The question was at which share of Se replaced by Te the density of Nb2W2Se3S5 (Pm) came to 6.878 g/cm³, within 0.010 g/cm³. This was answered by r2SCAN+D3(BJ) calculations in VASP. We could run the calculations at 0, 33.3, 66.7 and 100 %, and at no other settings.

Run 1 was made at 100 % and gave 6.941 g/cm³. The first run had used a setting at one end of the range, and its result was too high. Only settings on one side were left, so 66.7 % came next. It gave 6.875 g/cm³.

The search ended here, since the result was inside the tolerance. Total: two runs. An interpolation between the runs put the exact value of 6.878 g/cm³ at about 68.2 %.